Controlling the effective hole mass of SnS2 (CdI2 type) with the biaxial strain in the (0001) plane

Our aim is an effective hole mass of 0.31 mₑ for SnS2 (CdI2 type), within 0.02 mₑ, by choosing the biaxial strain in the (0001) plane. We find the right setting through LDA calculations done with SIESTA 5.4.2. For this question, results are available only for -0.8, 0, +0.8 and +1.6 %.

At 0 %, the first calculation yields 0.51 mₑ. We are too high so far, but one point alone does not show the direction. A run at +1.6 % gives 0.30 mₑ. Since this falls within the tolerance, the search ends after two runs.